This search determined the biaxial strain in the (10-10) plane at which the in-plane stress of KNbO3 (R3m) equalled 3.662 GPa within 0.400 GPa, using PBEsol in CP2K 2026.2. The available settings were limited to -2, -1, +1 and +2 %, and no runs were made at other values.

The run at -2 % came first and gave -5.124 GPa.

The result up to this point was too low. Because more stretching needs more tensile stress, the setting was changed to +1 %. This gave 1.802 GPa.

The straight line through the two most recent results crossed the target near +1.8 %. At +2 %, the nearest available setting, the result was 3.592 GPa.

The result lay within the tolerance around the target of 3.662 GPa, so no further run was made.